To find which of 9 crystals with the fluorite structure that contain silicon comes within 0.030 Å of a lattice parameter a of 5.682 Å, I ran PBE in the unnamed plane-wave code for one candidate at a time.

Below is the mean atomic mass of each candidate, which is already known.

```json
[
  {"candidate": "ZrSi2", "mean atomic mass (u)": 49.13},
  {"candidate": "MnSi2", "mean atomic mass (u)": 37.04},
  {"candidate": "WSi2", "mean atomic mass (u)": 80.00},
  {"candidate": "NiSi2", "mean atomic mass (u)": 38.29},
  {"candidate": "RuSi2", "mean atomic mass (u)": 52.41},
  {"candidate": "CoSi2", "mean atomic mass (u)": 38.37},
  {"candidate": "SiO2", "mean atomic mass (u)": 20.03},
  {"candidate": "TiSi2", "mean atomic mass (u)": 34.68},
  {"candidate": "SiGe2", "mean atomic mass (u)": 57.78}
]
```

In earlier results for crystals with the fluorite structure that contain silicon, the lattice parameter a was mostly larger where the mean atomic mass was higher. I took this as the guide for the search.

I started with NiSi2. Its lattice parameter a comes out as 5.444 Å. Since the value is too low, the next choice is RuSi2, whose mean atomic mass is higher at 52.41 u. The result is 5.678 Å. This is the crystal I was looking for, so the search ends here.